Which of 14 crystals that contain hafnium has a maximum zone-centre phonon frequency without LO shift of 669.30 cm⁻¹, within 20.00 cm⁻¹? We calculate the maximum zone-centre phonon frequency without LO shift for one candidate at a time. Each run uses r2SCAN+D3(BJ) in the unnamed plane-wave code.

The table below lists the volume per atom of each candidate from earlier calculations.

```
candidate  structure  volume per atom (Å³)
HfZnO3           R-3                 11.43
Zr3HfO8        P-42m                 11.14
HfSiSe4     I4_1/amd                 24.19
HfO2       CdI2 type                 13.89
HfTiS6            Pm                 19.44
Mg2HfSiO6         R3                  9.83
HfS2            R-3m                 22.85
HfTe2      CdI2 type                 30.84
KHf2BiO6        C2/m                 17.93
HfTiTe6           Pm                 28.13
MgHfO3           R-3                 11.35
HfSiS4      I4_1/amd                 20.59
HfS2       CdI2 type                 22.35
HfS2           Fd-3m                 22.63
```

The choice is guided by earlier results for crystals that contain hafnium. In those, the volume per atom and the maximum zone-centre phonon frequency without LO shift mostly move in opposite directions. A larger volume per atom therefore points to a lower maximum zone-centre phonon frequency without LO shift. First comes HfS2 (CdI2 type). The calculated maximum zone-centre phonon frequency without LO shift is 335.98 cm⁻¹. The result is below the target. The next candidate should have a smaller volume per atom. We take Zr3HfO8, whose volume per atom is 11.14 Å³. It gives 724.40 cm⁻¹. A straight line through the last two results puts the target at a volume per atom of about 12.73 Å³. Of the remaining candidates, HfO2 comes nearest, with 13.89 Å³. It gives 568.34 cm⁻¹. The last two results give a linear estimate. The target should lie at a volume per atom of about 12.11 Å³. Among those left, HfZnO3 is closest at 11.43 Å³. It yields 676.87 cm⁻¹. This is the crystal we were looking for. The search stops here.